### Setting the mean nearest-neighbour distance of MoSiC2 (P3m1) with the biaxial strain in the (0001) plane: a worked example

Which biaxial strain in the (0001) plane gives MoSiC2 (P3m1) a mean nearest-neighbour distance of 1.9370 Å? We accept any result within 0.0009 Å. To find out, we run r2SCAN calculations in VASP 6.6.1. Keep in mind that only a few settings are available. They are -1.5, -0.75, 0, +0.75 and +1.5 %.

We begin at 0 %. The first run gives 1.9333 Å. The current value is too low. Here the physics helps, since stretching a crystal usually moves its atoms apart. The next setting is therefore +0.75 %. It gives 1.9375 Å. We have hit the target within the tolerance. The search is over.